To identify, among 12 crystals that contain nitrogen, a crystal with a longitudinal speed of sound of 7.78 km/s to within 0.10 km/s, PET-OMAD-S calculations in UPET 0.3.1 are carried out for one candidate after another. Earlier calculations give the volume per atom of each candidate, as listed in the table below.

| candidate | volume per atom (Å³) |
|---|---|
| TiRuCN (R3m) | 9.8 |
| ScInN2 (P-4m2) | 14.8 |
| Sc6AlGaN8 (C2) | 10.6 |
| Zr5CN4 (C2/m) | 12.0 |
| Zr4C3N (Pm-3m) | 12.5 |
| Y3InN4 (I4/mmm) | 13.9 |
| Al2Ga3InN6 (Cm) | 11.7 |
| Sr2CaSbN (P4/mmm) | 25.4 |
| Sc3GaIn2N6 (C2/m) | 11.4 |
| TiMoCN (P4/mmm) | 9.8 |
| YScAl2N4 (C2/m) | 10.5 |
| Ti2VCN2 (P-3m1) | 9.2 |

In earlier results for crystals that contain nitrogen, the volumes per atom and longitudinal speeds of sound have mostly moved in opposite directions, a larger volume per atom usually meaning a lower longitudinal speed of sound. The selection follows this pattern.

First in line is YScAl2N4, with a calculated longitudinal speed of sound of 8.43 km/s. The next candidate, Zr4C3N, has a larger volume per atom, namely 12.5 Å³, since the last result was too high. Its value is 7.85 km/s. This crystal therefore meets the requirement, and the search is complete.